We want the biaxial strain in the (001) plane at which Ni3PdSi2Ge2 (Pm) has a mean nearest-neighbour distance of 2.3622 Å, give or take 0.0006 Å. To find it we run MACE-MPA-0 calculations with MACE. Now, runs can be done at -1, 0, +1 and +2 %, but not at any other setting.

We start at 0 %, which gives 2.3575 Å.

The value so far is too low, and since stretching a crystal usually moves its atoms apart, the next setting to try is +1 %, which gives 2.3618 Å.

That result is within the tolerance, and the search ends.